**A target formation energy among crystals that contain indium**

Calculations with LDA in GPAW are run on one candidate at a time to find which of 12 crystals that contain indium has a formation energy of -2.542 eV/atom, within 0.090 eV/atom.

Values of the mean nearest-neighbour distance for all candidates, taken from earlier calculations, appear in the following table.

| candidate | mean nearest-neighbour distance (Å) |
|---|---|
| Ga3InAs4 (P-4m2) | 2.4645 |
| InAg (Fd-3m) | 2.9306 |
| GaInO3 (P6_3/mmc) | 1.9867 |
| In2BiSb (P-4m2) | 2.8113 |
| In2CdS4 (spinel) | 2.5176 |
| Mn6GaInC2 (Fm-3m) | 2.0441 |
| InCuGe (half-Heusler) | 2.6357 |
| Al3Ga2In3As8 (Pm) | 2.4696 |
| Al2In2As3P (Cm) | 2.4576 |
| InAlN2 (I-42d) | 1.9490 |
| AlInO3 (R3c) | 1.9192 |
| In2BP3 (I-4m2) | 2.2824 |

In earlier results for crystals that contain indium, a higher formation energy mostly appears together with a larger mean nearest-neighbour distance, and the search used this relation to decide which candidates to calculate.

1. A first calculation, for In2BP3, returns 0.032 eV/atom.
2. To bring the value down, the search turns to AlInO3, which has a smaller mean nearest-neighbour distance of 1.9192 Å. Its result is -2.604 eV/atom.

With this the search ended, since this crystal meets the target of -2.542 eV/atom, after two runs in total.